Question: at which biaxial strain in the (0001) plane does the Fermi velocity of NiRuBi2 (P-3m1) reach 4.758 ×10⁵ m/s, within 0.020 ×10⁵ m/s? Calculations with PBE in VASP 6.6.1 are used to answer it. Only the settings -0.8, 0, +0.8 and +1.6 % are accessible to the calculations.

A first calculation at 0 % gives 4.901 ×10⁵ m/s. The value is too high. With a single run the direction is unknown, so a second run follows at +0.8 %, giving 4.766 ×10⁵ m/s. With this result inside the tolerance of the target, the search is complete.